At which share of As replaced by P does the lattice parameter c of As (R-3m) reach 9.4342 Å, within 0.0500 Å? We answer this with LDA calculations in CP2K 2026.2. Calculations are available only at 0, 25, 50, 75 and 100 %.

A first calculation at 100 % yields 8.8426 Å. An end setting was tried first, and its result fell below the target. Settings on one side are left, so 75 % is run next, yielding 9.4101 Å. This is within tolerance of the target, and no further runs are needed.